Strain along [001] under uniaxial stress as a means to set the minimum direct gap of MgGeP2 (I-42d)

At which strain along [001] under uniaxial stress does the minimum direct gap of MgGeP2 (I-42d) come to 2.407 eV, within 0.010 eV? This is answered with TASK in VASP 6.6.1. These calculations start from structures relaxed with r2SCAN. Values can be obtained at 0, +0.8, +1.6 and +2.4 %, but not in between.

A first run is made at 0 %. The result is 2.345 eV. The opening run used the extreme setting at one end. Its result was too low. So the search moves inward to +1.6 %. This gives 2.473 eV. A straight line through the last two runs reaches the target at about +0.77 %. The nearest setting available is +0.8 %. It gives 2.408 eV. The result is close enough to the target. The search took three runs.